# The density of crystals that contain scandium: a targeted search

Among 12 crystals that contain scandium, a crystal is sought whose density equals 3.21 g/cm³ to within 0.10 g/cm³. Candidates are calculated one after the other with optB88-vdW in CP2K. Prior to the search, the mean atomic mass of each candidate is known. These values are given below.

```
candidate            mean atomic mass (u)
ScAlN2 (R-3m)                       24.99
ScBN2 (Cmm2)                        20.95
ScHfW2Mo2 (Imm2)                   130.50
ScAg (CsCl type)                    76.41
YSc2InN4 (I-4m2)                    43.71
ScCu (CsCl type)                    54.25
ScCuAsCl (R3m)                      54.72
ScAl3 (Cu3Au type)                  31.48
ScPbAsI2 (P-6m2)                   116.18
CaLuScTe2Se2 (P2/m)                 96.16
LiScI2N2 (P2_1/c)                   55.62
Sc3AlC (Pm-3m)                      34.77
```

For crystals that contain scandium, earlier results indicate that the density is mostly higher where the mean atomic mass is higher. The choice of the next candidate follows this.

The first candidate is ScAl3, whose density comes out as 3.02 g/cm³.

Since the value is too low, a candidate with a higher mean atomic mass follows, namely Sc3AlC with 34.77 u. The calculation gives 3.18 g/cm³.

This crystal is therefore the one sought, and the search ends.